Which biaxial strain in the (10-10) plane brings the in-plane stress of CdTe (wurtzite) to 0.421 GPa, within 0.080 GPa? Calculations with MACE-MPA-0+D3(BJ) in MACE 0.3.16 can answer this. Calculations can only be run at the following settings: -1.6, -0.8, +0.8 and +1.6 %.

At -1.6 %, the calculation gives -0.752 GPa. Because more stretching needs more tensile stress, and the current value is too low, the appropriate next step is +0.8 %. The run there gives 0.402 GPa. This meets the target within the tolerance. The search is complete after two runs.